The question for this part of the work was which of 9 crystals that contain antimony reaches a bulk modulus of 73.39 GPa, within 1.00 GPa. We answered it with r2SCAN calculations in VASP, one candidate after another.

As a starting point, the volume per atom of each candidate, obtained in earlier calculations, is given in the table below.

| candidate | volume per atom (Å³) |
|---|---|
| Ag3Sb (Pmm2) | 19.7 |
| Al2SbAs (P-4m2) | 26.1 |
| Al2GaSbP2 (P3m1) | 23.2 |
| K2GeSnSb2 (P3m1) | 34.5 |
| In3SbAs2 (P3m1) | 30.7 |
| Sn2SbCl (P-6m2) | 30.6 |
| In3AuSb2Te2 (P-4m2) | 34.3 |
| MgGeSbAs (I2_12_12_1) | 27.9 |
| Si3Sb4 (P-43m) | 28.1 |

Among crystals that contain antimony, a larger volume per atom has generally gone together with a lower bulk modulus in earlier results, so the search was steered accordingly.

1. A first calculation, for In3SbAs2, yielded a bulk modulus of 51.35 GPa.
2. With the value below the target, we moved to Al2GaSbP2, whose volume per atom of 23.2 Å³ is smaller, and found 73.44 GPa.

The search therefore stopped with this crystal as the one being looked for.